Which biaxial strain in the (001) plane gives HfNb2Pb3O9 (Cmmm) the volume per atom we want

At what biaxial strain in the (001) plane does the volume per atom of HfNb2Pb3O9 (Cmmm) come to 13.77 Å³, to within 0.02 Å³? I looked for it with r2SCAN, run in VASP 6.6.1. The settings available to me are -1, -0.5, 0, +0.5 and +1 %, and nothing in between.

Starting at 0 %, I got 13.58 Å³. The current value is too low. The relevant fact here is that stretching a crystal usually gives it more volume. Following it, the next setting is +0.5 %. That run gives 13.67 Å³. Drawing a straight line through the last two points puts the target near +1.06 %. The nearest setting I can use is +1 %. It gives 13.76 Å³. This is close enough to 13.77 Å³. The search ends after three runs.